# Finding the strain along [001] under uniaxial stress that gives Sr2ZnBi2 (Ibam) a wanted volume per atom

Using PBE+D3 in CP2K, the volume per atom of Sr2ZnBi2 (Ibam) is calculated at several values of the strain along [001] under uniaxial stress until it comes to 34.206 Å³, within 0.040 Å³. Only the following settings can be run: -1.2, 0, +1.2 and +2.4 %.

Starting at 0 %, the value comes out as 33.942 Å³. Current value: too low. Because stretching a crystal usually gives it more volume, the search moves toward +1.2 %. Result: 34.185 Å³. With this, the target 34.206 Å³ is met within the tolerance. The search is complete.